The task here is to find the biaxial strain in the (001) plane that brings the band gap of GeSnSeS3 (P1) to 2.35 eV, with a tolerance of 0.01 eV. The answer comes from calculations with rSCAN using VASP. Calculations are available only at the following settings: -1.5, 0, +1.5 and +3 %.

We start at +3 % and obtain 2.37 eV. Since the first run already sat at one end of the range of settings and its value was too high, the remaining candidates all lie on one side of it. Of these, +1.5 % comes next, and it gives 2.35 eV. With this, the target of 2.35 eV is met within the tolerance, and the search is complete.